**Finding the biaxial strain in the (100) plane that gives Zn2Al3InO8 (Cm) a chosen mean nearest-neighbour distance**

We want to know the biaxial strain in the (100) plane at which Zn2Al3InO8 (Cm) has a mean nearest-neighbour distance of 1.8987 Å, to within 0.0010 Å. The runs below were done with MACE-MPA-0 in MACE. Keep in mind that runs exist for -4.5, -3, -1.5 and 0 % only.

The first run, at −1.5 %, gives 1.9190 Å. Given that the value is too high and that stretching a crystal usually moves its atoms apart, the appropriate next setting is −4.5 %. It yields 1.8985 Å. The result lies within the tolerance, and no further runs are needed.